The search covers 13 crystals that contain tellurium, with the aim of finding a minimum direct gap of 0.54 eV (tolerance 0.08 eV). Candidates were calculated one after another with PBE in VASP.

The mean atomic mass of each candidate, known beforehand, is listed below.

| candidate | structure | mean atomic mass (u) |
|---|---|---|
| Zn5TeSe3S | Imm2 | 72.35 |
| AlGaCu2Te4 | I-4 | 91.77 |
| Sr2TeCl2 | Ibam | 74.75 |
| GeSnTeSe | Cm | 99.48 |
| Zn4CdTe5 | I-4m2 | 101.19 |
| Ga2HgTe4 | I-4 | 121.49 |
| Zn3TeSe2 | Imm2 | 80.28 |
| Mg8Te3Se4S | P3m1 | 57.82 |
| Zn6TeS5 | Cm | 56.68 |
| SnPb3Te4 | Cmmm | 156.34 |
| Sc2GeTe4 | I-4m2 | 96.13 |
| Na6TeSCl2 | C2 | 36.85 |
| MgCd4TeS4 | I-4m2 | 72.98 |

For crystals that contain tellurium, earlier results indicate that the minimum direct gap tends to be smaller when the mean atomic mass is higher. This was used to select the next candidate.

The first candidate is Sr2TeCl2, with a minimum direct gap of 2.59 eV. The result is too high. The next candidate, SnPb3Te4, has a higher mean atomic mass (156.34 u) and gives 0.46 eV. The result matches the target of 0.54 eV within the tolerance, so this is the crystal sought.